Strain along [001] under uniaxial stress as a handle on the volume per atom of Al2CoRu (P4/mmm)

Which strain along [001] under uniaxial stress gives Al2CoRu (P4/mmm) a volume per atom of 12.40 Å³, within 0.01 Å³? Calculations with PBEsol in GPAW 26.7.0 will tell us. Here the choice is fixed in advance: a run is possible at -3, -1.5, 0, +1.5 and +3 % and at no other setting.

The first run, at -1.5 %, gives 12.29 Å³. So far the result is too low. We know that stretching a crystal usually gives it more volume. That points us to 0 %, which comes out at 12.36 Å³. Drawing a straight line through these two points, the target falls at roughly +0.9 %. We go to +1.5 %, the closest setting we can use, and get 12.43 Å³. No available setting works. The target of 12.40 Å³ lies between the results for 0 % and +1.5 %, two neighbouring settings, yet both miss the tolerance. Of the two, +1.5 % is closest with 12.43 Å³. Drawing a line between them, we would hit the target near +0.9 %.